Among 12 crystals of space group R3m that contain phosphorus, we look for a longitudinal speed of sound of 4.3 km/s, with a tolerance of 0.1 km/s. The longitudinal speed of sound is calculated with PBEsol in VASP, one crystal after another.

Here are the volumes per atom of the candidates, from calculations done before.

| candidate | volume per atom (Å³) |
|---|---|
| Al3InP4 | 21.624 |
| GaSbP6 | 18.717 |
| GaInSbP | 26.894 |
| Al4As2PN | 18.921 |
| ScCdPS | 25.004 |
| In4CdP4Se | 25.920 |
| In4AsP3 | 26.084 |
| BaPH | 23.532 |
| In4Sb2AsP | 30.636 |
| In2AsP | 26.792 |
| Al3In2As3P2 | 23.860 |
| Ga3B2P5 | 16.525 |

Earlier results for crystals of space group R3m that contain phosphorus show that those with a larger volume per atom mostly have a lower longitudinal speed of sound. This guides the choice of candidates. The search begins with In4AsP3. Its calculated longitudinal speed of sound is 4.6 km/s. Since the value is too high, we move to GaInSbP, which has a larger volume per atom (26.894 Å³). The result is 4.4 km/s. So this is the crystal that matches the target of 4.3 km/s, and the search ends.